PBEsol calculations in the unnamed plane-wave code, one candidate at a time, seek a density of states near the Fermi level of 0.30 states/eV per atom (within 0.05 states/eV per atom) among 10 films that contain lanthanum. Earlier calculations provide the mean nearest-neighbour distance of every candidate, listed below.

```
candidate,crystal structure,film,mean nearest-neighbour distance (Å)
La2SbTe3(100),P4/nmm,6.6 Å,3.11
LaY(001),–,"10 Å, La at the surface",3.52
LaCuAuGe2(100),I-4m2,6.4 Å,2.63
Ba3LaAs2(100),Immm,7.0 Å,3.16
LaMnSi2(001),Cmcm,4.0 Å,2.54
LaC2(001),I4/mmm,19.6 Å,1.72
AcLaSc2(111),–,"9 Å, Sc at the surface",3.38
LaBi2(110),Cmce,9.2 Å,3.19
La4InTe3(100),I4/mmm,16.0 Å,3.15
LaSe(110),–,"8 Å, La at the surface",2.95
```

For films that contain lanthanum, earlier results link a larger mean nearest-neighbour distance mostly to a higher density of states near the Fermi level. The search uses this to choose candidates.

1. First candidate: LaMnSi2(001), giving 0.73 states/eV per atom.
2. Too high, hence a smaller mean nearest-neighbour distance. LaC2(001), at 1.72 Å, gives 0.33 states/eV per atom.

This crystal meets the target 0.30 states/eV per atom within the tolerance and ends the search after two runs.